Calculations with PBE in GPAW are used to find out at which biaxial strain in the (11-20) plane the density of AlBN2 (R3m) equals 3.40 g/cm³, to within 0.01 g/cm³. The set of settings for which runs can be carried out is fixed to -3, -2, -1 and 0 %.

The search starts at 0 %, where the result is 3.26 g/cm³.

The current result is too low. Since stretching a crystal usually lowers its density, the next setting is chosen on the side that corrects this, which is -1 %. It gives 3.31 g/cm³.

A linear estimate from the last two results places the target near -2.8 %. The next run is therefore at -3 %, the closest setting available, and it gives 3.39 g/cm³.

This result is within the tolerance, so the search ends here.